# Finding the biaxial strain in the (0001) plane that gives GaBP2 (R3m) a wanted band gap

The task is to find the biaxial strain in the (0001) plane at which the band gap of GaBP2 (R3m) reaches 0.527 eV, within 0.020 eV. We answer it with LDA calculations in ABINIT. The geometries were taken from an earlier relaxation with PBE, a method different from the one used here. Calculations are available only at -1, 0, +1 and +2 %, so the answer has to be chosen from among these settings.

A first calculation at 0 % yields 0.394 eV.
Since the result is too low and a single point gives no direction, a second run at +1 % is needed. It yields 0.516 eV.
This meets the target of 0.527 eV within the tolerance, which ends the search.